Locating a chosen ionisation energy among films that contain sodium

We screen 11 films that contain sodium for an ionisation energy of 4.72 eV, with a tolerance of 0.10 eV. Each calculation uses r2SCAN in VASP 6.6.1 and treats a single candidate.

Known values of the band gap, from earlier calculations, are listed for each candidate in the table.

```
candidate       crystal structure    film  band gap (eV)
Rb2NaCoF6(110)              Fm-3m   6.1 Å           1.03
NaBiS2(11-20)                R-3m   8.1 Å           2.18
NaBeAs(11-20)            P6_3/mmc   7.6 Å           2.07
Na5LiC6(010)                 Imm2  18.2 Å           3.64
RbNaF2(110)                P4/mmm   5.3 Å           5.19
Na2PdC2(11-20)              P-3m1   4.5 Å           1.50
NaNbO3(11-20)                 R3c   8.2 Å           3.31
Na3Sb(110)                  Fm-3m   8.0 Å           0.38
KNaTe(001)                   Pnma  18.5 Å           2.41
NaTaN2(11-20)                R-3m   6.2 Å           1.87
NaAlSi(100)                P4/nmm  12.3 Å           0.17
```

Earlier results for films that contain sodium show that a larger band gap mostly goes with a higher ionisation energy. This trend guides the choice of candidates. The first candidate is NaBiS2(11-20). Its ionisation energy comes out as 4.94 eV. Since the value is above the target, we try NaBeAs(11-20), with a smaller band gap of 2.07 eV. This gives 4.76 eV. The target, 4.72 eV, is thus met by this crystal. In total the search took two runs.